Which of 9 crystals of three elements has an elastic constant C11 of 109.0 GPa, to within 10.0 GPa? The elastic constant C11 is calculated for one candidate at a time, with MACE-MPA-0 in MACE.

The table below lists the volume per atom of every candidate, taken from earlier calculations.

```
candidate  structure  volume per atom (Å³)
ScAlN2          R-3m                 9.981
InB3N4         P-43m                 8.141
CdRe3Ge2      P6/mmm                18.200
NbAlN2          R-3m                 9.744
RbAg3O2        P-3m1                25.041
NaZnP         P4/nmm                19.269
HfNb2O6        P-3m1                10.759
Al2CS            R3m                15.620
ZnCo3N         Pm-3m                10.389
```

Among crystals of three elements, a larger volume per atom has mostly gone with a lower elastic constant C11 in earlier results. This helps us decide which candidate to try. Our first candidate, ZnCo3N, gives 351.2 GPa. The value lies above the target, and the next choice is therefore NaZnP, with a larger volume per atom of 19.269 Å³. Its result is 90.1 GPa. From a straight line through the two most recent results, we need a volume per atom of about 18.626 Å³. CdRe3Ge2, with 18.200 Å³, is the closest of the remaining candidates and gives 252.4 GPa. Over three runs, no crystal matched. Taking the results and the search rule together, the volume per atom of the crystal sought ought to lie between 18.200 Å³ and 19.269 Å³. No candidate left untried has a value in that range, so the search ends here. The best result was 90.1 GPa, for NaZnP.